For TaWSe2S2 (P3m1), the aim is a volume per atom of 19.8 Å³ within 0.1 Å³. The biaxial strain in the (0001) plane is varied, and each setting is calculated with PBE+D3(BJ) in VASP. The available settings for this search are -3, -1.5, 0, +1.5 and +3 %, so the answer has to be taken from these alone.

The initial setting is 0 %, and it gives 19.3 Å³. With the value too low, the choice of the next setting follows from the fact that stretching a crystal usually gives it more volume. Accordingly, +1.5 % is tried next, and it yields 19.8 Å³. The result is close enough to the target of 19.8 Å³, and the search stops after two runs.